You wanted to know which of the 11 films with (001) faces that contain iodine has a band gap of 2.10 eV, within 0.07 eV. Since the band gap has to be calculated for one candidate at a time, I ran them one after another with PBEsol in Quantum ESPRESSO 7.5. Each candidate's mean nearest-neighbour distance was already available from earlier calculations, and the table below lists them.

| candidate | crystal structure | film | mean nearest-neighbour distance (Å) |
|---|---|---|---|
| TlI(001) | – | 8 Å, Tl at the surface | 3.1322 |
| NaI(001) | rock salt | 12.8 Å | 3.1625 |
| KI(001) | – | 10 Å, K at the surface | 3.4738 |
| KNa2I3(001) | – | 10 Å, Na at the surface | 3.2806 |
| CsBaI3(001) | Pnma | 10.1 Å | 3.4693 |
| CsI(001) | rock salt | 7.6 Å | 3.7512 |
| RbI(001) | – | 8 Å, Rb at the surface | 3.5570 |
| PbI2(001) | rutile | 9.5 Å | 3.0114 |
| Cs2KI3(001) | – | 10 Å, Cs at the surface | 3.5025 |
| Rb2KI3(001) | – | 10 Å, Rb at the surface | 3.4960 |
| Cd2P3I(001) | C2/c | 3.7 Å | 2.4289 |

The choice was guided by earlier results for films with (001) faces that contain iodine, where those with a larger mean nearest-neighbour distance mostly also have a larger band gap.

To begin with I took Cd2P3I(001), which gave 1.24 eV. This was too low, which called for a larger mean nearest-neighbour distance. I chose PbI2(001) at 3.0114 Å, and the result was 2.15 eV. That matches 2.10 eV, so this crystal is the one the search was after.